The question is which of 12 crystals that contain arsenic reaches a mean nearest-neighbour distance of 2.6776 Å, with a tolerance of 0.0400 Å. r2SCAN calculations in VASP test one candidate at a time. Already available for each candidate is its mean atomic mass, as follows.

| candidate | structure | mean atomic mass (u) |
|---|---|---|
| AlIn2AsN2 | P3m1 | 59.9 |
| GaAsO4 | P3_121 | 34.8 |
| Hf3As2 | C2/m | 137.1 |
| Al6SbAs3P2 | Cm | 47.5 |
| In2B2Sb3As | Pmm2 | 86.4 |
| WAs2 | P6_222 | 111.2 |
| AlIn7Sb3As2P3 | Pm | 89.9 |
| InB3As2N2 | R3m | 40.6 |
| Al7Sb2As5 | R3m | 57.6 |
| Ca2MgAsN | P4/mmm | 38.7 |
| CaCo2As2 | I4/mmm | 61.6 |
| BaHfAs2O8 | P-3m1 | 49.5 |

Earlier results for crystals that contain arsenic link mean atomic mass and mean nearest-neighbour distance: where the mean atomic mass is higher, the mean nearest-neighbour distance is mostly larger. This rule guides the search.

Calculated first, InB3As2N2 gives a mean nearest-neighbour distance of 1.7703 Å. That lies below the target. Choosing a higher mean atomic mass leads to WAs2, at 111.2 u, which gives 2.7049 Å. This crystal meets the target within the tolerance, which ends the search.